At what strain along [0001] under uniaxial stress does Y2C (R-3m) reach a uniaxial stress of 2.10 GPa, within 0.20 GPa? To find out, I run calculations with PET-OMat-S in UPET. The setup allows runs at -3, -1.5, +1.5 and +3 %, with no settings in between or beyond these.

At -1.5 % the result is -1.26 GPa. The value so far is too low. Since more stretching needs more tensile stress, the next run moves to +1.5 %, which gives 1.08 GPa.

Linearly, the last two runs point to about +2.8 %. The run at +3 %, as close as the settings allow, gives 2.16 GPa. This meets the target of 2.10 GPa within the tolerance, which ends the search.

The table below lists all runs described above, in the order in which they were made.

| strain (%) | uniaxial stress (GPa) |
|---|---|
| -1.5 | -1.26 |
| 1.5 | 1.08 |
| 3 | 2.16 |